The target was a volume per atom of 17.3 Å³, within 0.6 Å³, and the candidates were 13 crystals that contain cadmium. I calculated them one at a time with r2SCAN in the unnamed code. Each candidate's mean atomic mass was known in advance and is given here.

```
candidate	mean atomic mass (u)
CdBr (rock salt)	96
Cd2Ru (P6/mmm)	109
CdO2 (Pn-3m)	48
Sr2CdPt2 (Immm)	136
RbCdCO3F (P-6m2)	40
CdTe (NiAs type)	120
GaCd (rock salt)	91
HfCdO3 (cubic perovskite)	68
EuCd2Sb2 (P-3m1)	124
CdTe (wurtzite)	120
CdSiP2 (chalcopyrite)	51
InCd2 (cubic Laves)	113
CdS (wurtzite)	72
```

In earlier results for crystals that contain cadmium, the volume per atom was mostly larger when the mean atomic mass was higher, which I used to pick the next candidate.

The search began with CdSiP2, for which I got 21.2 Å³. That was too high, so I took a crystal with a lower mean atomic mass next: RbCdCO3F, with a mean atomic mass of 40 u. It gave 14.6 Å³. Joining the last two results with a straight line gave about 44 u for the mean atomic mass needed. I picked CdO2 (48 u), the nearest one left, and got 17.1 Å³. After three runs, CdO2 gave 17.1 Å³, which was within tolerance.